## Setting the density of YCoCuP2 (I-4m2) by varying the strain along [001] under uniaxial stress

We search for the strain along [001] under uniaxial stress at which the density of YCoCuP2 (I-4m2) equals 6.73 g/cm³ within 0.01 g/cm³, using LDA in SIESTA 5.4.2. Runs can only be done at -4.5, -3, -1.5 and 0 %. Nothing in between is available.

We start at 0 % and obtain 6.67 g/cm³.

So far the result is too low. It is known that stretching a crystal usually lowers its density. This points to -3 % as the next setting, and it gives 6.73 g/cm³. That is close enough to the target of 6.73 g/cm³, so the search stops here after two runs.